The aim is to locate the biaxial strain in the (001) plane for which the maximum zone-centre phonon frequency without LO shift of Cr2CdS4 (spinel) comes to 357 cm⁻¹ within 1 cm⁻¹, using PBE in the unnamed code. The choice is restricted to 0, +0.75, +1.5 and +2.25 %, since those are the only settings at which runs can be made.

The first run, at 0 %, gives 367 cm⁻¹. The first run used the setting at the very end of the range, and its result was too high, so the search continued with the settings on the only side left, beginning with +0.75 %. It gave 364 cm⁻¹. A linear estimate from the last two results points to roughly +2.50 %. Running at +2.25 %, the nearest setting to that, gives 357 cm⁻¹. That meets the target: at +2.25 % the value is 357 cm⁻¹, after three runs in total.